This search looks for a density of 4.942 g/cm³, within 0.300 g/cm³, among 14 crystals of space group C2/m, calculating one candidate at a time with PET-OMAD-S in UPET 0.3.1. Known mean atomic masses of the candidates:

| candidate | mean atomic mass (u) |
|---|---|
| HfTiO4 | 48.4 |
| TiAl4 | 31.2 |
| Pb4TeSe2S | 143.3 |
| Ta3WC4 | 96.8 |
| TiW2SnS8 | 65.9 |
| HfTi2V3N6 | 42.6 |
| Mg2HgC3N6 | 30.8 |
| TaMo7 | 106.6 |
| ZrHf2Ti2N5 | 61.4 |
| TaReSi4 | 79.9 |
| In | 114.8 |
| AlGaSbAs | 73.3 |
| Li2VO2F | 19.3 |
| YSc2N3 | 36.8 |

For crystals of space group C2/m, earlier results show mean atomic mass and density mostly rising together. A higher mean atomic mass therefore points to a higher density.

1. The first candidate is TiAl4, with a density of 3.195 g/cm³.
2. Below the target. Next is HfTiO4, whose mean atomic mass is higher at 48.4 u, giving 6.409 g/cm³.
3. Drawing a straight line through the two latest points gives a mean atomic mass near 40.5 u, so HfTi2V3N6 (42.6 u) is next. It gives 7.659 g/cm³.
4. For HfTi2V3N6, the result moved away from the target. The mean atomic mass is only a rough guide, and another candidate comes next. Since the result lies above the target, YSc2N3 comes next, with a lower mean atomic mass of 36.8 u. Its value is 5.015 g/cm³.

This crystal is the one sought, and the search ends.